# Selection of crystals that contain titanium by formation energy

Which of 12 crystals that contain titanium has a formation energy of -1.64 eV/atom, to within 0.10 eV/atom? To answer this, the formation energy is calculated for individual candidates in turn, using r2SCAN in the unnamed code. The mean atomic mass of each candidate is already known and is listed below.

| candidate | mean atomic mass (u) |
|---|---|
| Ti4CO (I4_1md) | 36.58 |
| TiCdN2 (P3m1) | 47.07 |
| TiNbCN (R3m) | 41.70 |
| Ti2CuIr (P2_1/m) | 87.88 |
| Zr2Ti2SiGe (P4mm) | 63.15 |
| BaNaTi2O6 (P4/mmm) | 35.20 |
| TiTa (P-3m1) | 114.41 |
| HfTiSi3Ge (C2) | 63.87 |
| BaHfTiSnO6 (F-43m) | 57.84 |
| TiMo3 (Pm-3n) | 83.93 |
| TiTa2Nb2N5 (R3m) | 66.56 |
| Ti6ZnAlC2 (P4/mmm) | 40.36 |

For crystals that contain titanium, earlier results indicate that the formation energy is mostly higher where the mean atomic mass is higher. This trend is used to select the next candidate.

Starting with Zr2Ti2SiGe, the calculation yields a formation energy of -0.48 eV/atom. To lower the result, the next crystal has a lower mean atomic mass: Ti4CO, at 36.58 u. Its calculation gives -1.41 eV/atom. With the result too high, a candidate with a lower mean atomic mass is selected, namely BaNaTi2O6 at 35.20 u. It yields -2.90 eV/atom. After three runs, no untried candidate lies within the expected range of mean atomic mass, which runs from 35.20 u to 36.58 u. The nearest value recorded was -1.41 eV/atom, for Ti4CO. The search therefore ends here without a result.